## A target volume per atom among crystals of space group Pm

We look for a crystal among 8 crystals of space group Pm whose volume per atom is 15.2 Å³, to within 0.6 Å³. Candidates are calculated one by one with PBE+D3(BJ) in CP2K.

The following table lists the known mean atomic mass of each candidate.

```
candidate  mean atomic mass (u)
Ge5Sn2C5                     55
Rb3KCl2F2                    51
Ba4Cl5F3                     65
InCu2Ag                      87
Sb4Te4SeS                   111
Si2Ge5C5                     40
GaIn3Se4                     91
Mg2GeSnO4                    38
```

For crystals of space group Pm, earlier results suggest that a higher mean atomic mass usually comes with a larger volume per atom, and the search follows this.

We start with Ge5Sn2C5. Its volume per atom is 16.3 Å³. Since the result exceeds the target, the next choice is Rb3KCl2F2, whose mean atomic mass of 51 u is lower. It yields 31.0 Å³. This did not go as the rule of thumb suggested: Rb3KCl2F2 is further from the target. The mean atomic mass is only part of the picture, so we continue. Since the result exceeds the target, the next choice is Mg2GeSnO4, whose mean atomic mass of 38 u is lower. It yields 15.2 Å³. That matches the target of 15.2 Å³, so this crystal is the one sought.